Sought: one of 12 crystals of three elements with a minimum direct gap of 3.97 eV, within 0.10 eV. Candidates are calculated one at a time with B3LYP in PySCF. Geometries come from a prior relaxation with PBEsol.

The candidates and their known mean atomic mass are as follows.

```
candidate  structure  mean atomic mass (u)
CdHg2Te3        Imm2                   149
Ga2InP3         P3m1                    58
ZnCdSe2         P3m1                    84
Ga2InAs3        P3m1                    80
Ba3GeS4        Pm-3m                    77
NbGaO4         P-4m2                    38
AlInP2          P3m1                    51
GaBP2          P-4m2                    36
ScAgSe2        P-3m1                    78
SnPbO3          Amm2                    75
RbAlH4         I-4m2                    19
K3SbS4         I-43m                    46
```

Within crystals of three elements, earlier results show mean atomic mass and minimum direct gap mostly moving in opposite directions, a higher mean atomic mass with a smaller minimum direct gap. This guides the search. First candidate: RbAlH4. Its minimum direct gap comes out as 5.87 eV. This is too high, so the next candidate has a higher mean atomic mass: Ga2InP3, with 58 u. It gives 2.13 eV. The last two results, joined by a straight line, suggest a mean atomic mass of about 39 u. The nearest candidate still available is NbGaO4 at 38 u. It gives 3.95 eV. That is close enough to the target, and this crystal is the one looked for.